### Screening crystals of space group P4/mmm that contain tellurium for a given volume per atom

The question is which of 12 crystals of space group P4/mmm that contain tellurium has a volume per atom within 0.50 Å³ of 33.75 Å³. PBE calculations in VASP 6.6.1 are done for one candidate at a time. For all candidates the mean atomic mass is known in advance. The values are:

| candidate | mean atomic mass (u) |
|---|---|
| AgSbTe2 | 121.2 |
| GaAuTeSe | 118.3 |
| ZnSnTe2 | 109.8 |
| GaCuTeSe | 85.0 |
| GaAgTeSe | 96.0 |
| CaTiTeO2 | 49.5 |
| TlBiTeSe | 155.0 |
| BaSrCuTeO2 | 74.7 |
| Eu2TeS | 115.9 |
| TiPbTeO2 | 82.9 |
| GePb3Te4 | 150.6 |
| CdHg3Te2S2 | 129.2 |

Earlier results for crystals of space group P4/mmm that contain tellurium show that those with a higher mean atomic mass mostly have a larger volume per atom. This was used to guide the choice.

Starting with Eu2TeS, the calculated volume per atom is 30.12 Å³. Because the result is too low, GePb3Te4 is calculated next, as its mean atomic mass of 150.6 u is higher. It gives 33.56 Å³. The search ends here, as this crystal fits the target. In total, two runs were made.